We search among 8 crystals that contain silicon for one with a maximum zone-centre phonon frequency without LO shift of 417.3 cm⁻¹. A difference of 20.0 cm⁻¹ is allowed. Each candidate is calculated in turn with PET-OMAD-S in UPET 0.3.1.

The table gives the known mean atomic mass of each candidate.

```
candidate,structure,mean atomic mass (u)
Si7GeC8,R3m,23
SiC2,P-3m1,17
CsRbSiI5Br,Imm2,107
ZrWSi2Ge2,Amm2,79
HfTa3Si8,Amm2,79
Zr2TiNbSi4,Pmmm,54
NbWSi4,P4/mmm,65
Si7Sn3,R3m,55
```

Among crystals that contain silicon, a higher mean atomic mass mostly goes with a lower maximum zone-centre phonon frequency without LO shift. Earlier results show this. It guides our choice. The first candidate is ZrWSi2Ge2. Its maximum zone-centre phonon frequency without LO shift comes out as 315.1 cm⁻¹. Too low. We need a lower mean atomic mass, so we take NbWSi4 (65 u). It gives 396.4 cm⁻¹. Linear estimate puts the mean atomic mass at about 61 u, so Si7Sn3 (55 u) is next. It gives 463.2 cm⁻¹. The search ends here without a match. From the results so far and the rule behind the search, the wanted crystal should have a mean atomic mass between 55 u and 65 u. No untried candidate falls in that range. The closest result was that of NbWSi4, at 396.4 cm⁻¹.